### Finding the thickness of a hydrogen-capped film with (001) faces at which SiGe (Pmma) has the required band gap

Calculations with PBEsol in Quantum ESPRESSO serve to determine the thickness of a hydrogen-capped film with (001) faces at which SiGe (Pmma) reaches a band gap of 0.62 eV, within 0.05 eV. Calculations can be carried out only at the following settings: 5.5, 11.1, 16.6 and 22.2 Å.

At 5.5 Å, the first run gives 1.79 eV. With the first run at the end of the available range and its result too high, all remaining candidates lie on one side. 11.1 Å is tried next and gives 1.02 eV.

Right direction, but not far enough yet. At 22.2 Å, further along, the result is 0.59 eV. That result lies within the tolerance, so the search stops here after three runs.